**Matching a set maximum zone-centre phonon frequency without LO shift among crystals that contain phosphorus**

Goal: find which of 12 crystals that contain phosphorus has a maximum zone-centre phonon frequency without LO shift of 475 cm⁻¹, within 30 cm⁻¹. The maximum zone-centre phonon frequency without LO shift is calculated for one candidate at a time with LDA in GPAW.

Mean nearest-neighbour distance of each candidate, from earlier calculations:

<table>
<tr><th>candidate</th><th>mean nearest-neighbour distance (Å)</th></tr>
<tr><td>GaP (P6_3/mmc)</td><td>2.247</td></tr>
<tr><td>AlGa2AsP2 (I-4m2)</td><td>2.372</td></tr>
<tr><td>GaInP2 (P3m1)</td><td>2.397</td></tr>
<tr><td>CdP4 (P2_1/c)</td><td>2.257</td></tr>
<tr><td>Al2BAs2P (I-4m2)</td><td>2.241</td></tr>
<tr><td>HfPI (P3m1)</td><td>2.648</td></tr>
<tr><td>In4SbAs2P (P-42m)</td><td>2.595</td></tr>
<tr><td>InBPN (P3m1)</td><td>1.800</td></tr>
<tr><td>B2PN (R3m)</td><td>1.671</td></tr>
<tr><td>Al2AsP (Pmn2_1)</td><td>2.374</td></tr>
<tr><td>InBP2 (P-4m2)</td><td>2.148</td></tr>
<tr><td>GaTlAsP (Pmm2)</td><td>2.452</td></tr>
</table>

The choice follows earlier results for crystals that contain phosphorus: those with a larger mean nearest-neighbour distance mostly have a lower maximum zone-centre phonon frequency without LO shift. First candidate: AlGa2AsP2, with a maximum zone-centre phonon frequency without LO shift of 436 cm⁻¹. That is below the target, so the next candidate should have a smaller mean nearest-neighbour distance: CdP4, whose mean nearest-neighbour distance is 2.257 Å. It gives 472 cm⁻¹. The search ends here, with this crystal as the answer.